Here 11 films that contain aluminium are searched for an ionisation energy of 5.73 eV, within 0.08 eV, with one candidate at a time calculated by HSE03 in VASP. The structures used here had been relaxed beforehand with PBEsol.

For each candidate, earlier calculations give the band gap shown in the table.

<table>
<tr><th>candidate</th><th>crystal structure</th><th>film</th><th>band gap (eV)</th></tr>
<tr><td>SrCaAl4Si4(11-20)</td><td>–</td><td>8 Å, Ca at the surface</td><td>0.8</td></tr>
<tr><td>Al5As3P2(010)</td><td>Cm</td><td>4.0 Å</td><td>2.6</td></tr>
<tr><td>ScAlN2(010)</td><td>C2/m</td><td>7.6 Å</td><td>1.5</td></tr>
<tr><td>AlInP2(11-20)</td><td>R3m</td><td>6.0 Å</td><td>1.0</td></tr>
<tr><td>AlGaInAs3(10-10)</td><td>–</td><td>7 Å, As at the surface</td><td>1.4</td></tr>
<tr><td>Al2GaSb2As(100)</td><td>Imm2</td><td>8.5 Å</td><td>1.3</td></tr>
<tr><td>AlCuSe2(110)</td><td>I-42d</td><td>5.9 Å</td><td>1.3</td></tr>
<tr><td>Al3B5As2N10(11-20)</td><td>–</td><td>7 Å, As at the surface</td><td>3.1</td></tr>
<tr><td>Sc2AlIn3N6(010)</td><td>–</td><td>10 Å, N at the surface</td><td>1.1</td></tr>
<tr><td>AlAs(10-10)</td><td>wurtzite</td><td>6.9 Å</td><td>2.1</td></tr>
<tr><td>Al2Ga2In2Sb3As3(10-10)</td><td>–</td><td>7 Å, Sb at the surface</td><td>0.6</td></tr>
</table>

Since earlier results for films that contain aluminium show a larger band gap mostly going with a higher ionisation energy, the candidates are chosen accordingly.

Calculated first, Sc2AlIn3N6(010) gives 4.32 eV. Too low a result calls for a larger band gap, and Al5As3P2(010), with 2.6 eV, gives 6.14 eV. Linear estimation from the last two results suggests a band gap of about 2.3 eV. Nearest among those left is AlAs(10-10), with 2.1 eV, which gives 5.74 eV. Since this is within the tolerance of the target value, this crystal is the one that was looked for, found after three runs.